The strain along [0001] under uniaxial stress at which LaAl2Ge2 (P-3m1) reaches a target volume per atom

At which strain along [0001] under uniaxial stress does the volume per atom of LaAl2Ge2 (P-3m1) reach 23.196 Å³, within 0.010 Å³? PBE calculations in CP2K 2026.2 answer this. The set of possible settings consists of -2, -1, 0, +1 and +2 % and nothing in between.

We begin with 0 %. The result is 23.055 Å³.

The current result is too low. We use the fact that stretching a crystal usually gives it more volume and choose +2 % as the next setting. This run gives 23.198 Å³. The result meets the target 23.196 Å³ within the tolerance, and we stop here after two runs.